# Which biaxial strain in the (001) plane sets the minimum direct gap of YIn2N3 (Immm) to a given value

The aim is the biaxial strain in the (001) plane at which YIn2N3 (Immm) has a minimum direct gap of 1.471 eV (tolerance 0.010 eV). Runs were done with HSE06@PBE in GPAW. Geometries come from an earlier relaxation with PBE. The setting can only take the values -0.8, 0, +0.8 and +1.6 %.

Starting at 0 % gives 1.416 eV.
The value is below target. To find the direction, a second run at +0.8 % gives 1.351 eV.
Fitting a line through the last two results puts the target near -0.68 %. I ran the nearest setting, -0.8 %: 1.473 eV.
The target was 1.471 eV, and this result is within the tolerance, which ends the search.